## Search over pressure for a target lattice parameter c in Re3B (Cmcm)

For Re3B (Cmcm), the goal is a lattice parameter c of 7.22 Å within 0.01 Å, and the pressure that gives it is sought through PBEsol calculations in GPAW. Only the settings 0, 5, 10, 15 and 20 GPa were available for the runs.

Starting at 5 GPa, the calculation gives 7.24 Å. With the value too high, the choice of the next setting follows from the fact that pressure usually shortens the lattice parameters. It is 10 GPa, with a result of 7.21 Å. With this value inside the tolerance, the search stops after two runs.